Using PBEsol in VASP 6.6.1, we look for the pressure at which Au2O3 (Fdd2) reaches a volume per atom of 13.095 Å³, allowing a deviation of 0.040 Å³. It is worth keeping in mind that the runs are limited to a fixed set of settings, namely 0, 2, 4 and 6 GPa.

The first run, at 6 GPa, gives 12.387 Å³. Our current result is too low. We know from physics that pressure lowers the volume per atom. This points to 4 GPa as the next setting, and the calculation gives 12.598 Å³. Drawing a straight line through the last two results, we expect the target near −0.7 GPa. We run the closest available setting, 0 GPa, and obtain 13.115 Å³. With this value inside the tolerance, the search is complete after three runs.